## Setting the mean nearest-neighbour distance of NiAuSn8 (C222) by varying the thickness of a film with (010) faces

The aim is the thickness of a film with (010) faces at which NiAuSn8 (C222) has a mean nearest-neighbour distance of 2.666 Å, to within 0.001 Å. Calculations use LDA in the unnamed plane-wave code. Runs are restricted to 5.7, 11.4, 17.1 and 22.8 Å, and the search is confined to these settings.

The first run, at 22.8 Å, gives 2.671 Å. The search began at the limit of the available settings, and the result there was too high. With only one direction left open, the next run took 11.4 Å and returned 2.657 Å. Since the target falls between the results at 11.4 Å and 22.8 Å, the next run is at 17.1 Å, between them. It gives 2.666 Å. That result is within the tolerance, and the search stops after three runs.